## Biaxial strain in its plane required for a target mean nearest-neighbour distance of Pt3SeS5 (single layer)

Target: a mean nearest-neighbour distance of 2.4424 Å for Pt3SeS5 (single layer), within 0.0006 Å, set by biaxial strain in its plane. Runs use GFN1-xTB in tblite. The accessible settings are limited to 0, +0.75, +1.5 and +2.25 %.

A first run at 0 % yields 2.4343 Å. The current value is too low. It is known that stretching a crystal usually moves its atoms apart, so the search moves to +0.75 % and obtains 2.4384 Å.

By a straight line through the last two results, the target lies at about +1.48 %. Run at the nearest setting, +1.5 %: 2.4427 Å. The result is within the tolerance, so the search stops here, after three runs.